## Search over the thickness of a film with (110) faces for a target minimum direct gap of MgTe (rock salt)

The question addressed here was at which thickness of a film with (110) faces the minimum direct gap of MgTe (rock salt) would equal 2.008 eV to within 0.050 eV. It was answered with r2SCAN calculations in GPAW. The grid of settings comprised 4.2, 8.4, 12.5 and 16.7 Å only.

Starting at 12.5 Å, we obtained 1.103 eV. As the first result lay below the target and its dependence on the setting was not yet known, the next run was made at 8.4 Å. This gave 1.388 eV. The target had not yet been reached, although the last step went the right way, so the next run was made at 4.2 Å, with the result 2.027 eV. The value was within the tolerance, and the search was complete after three runs.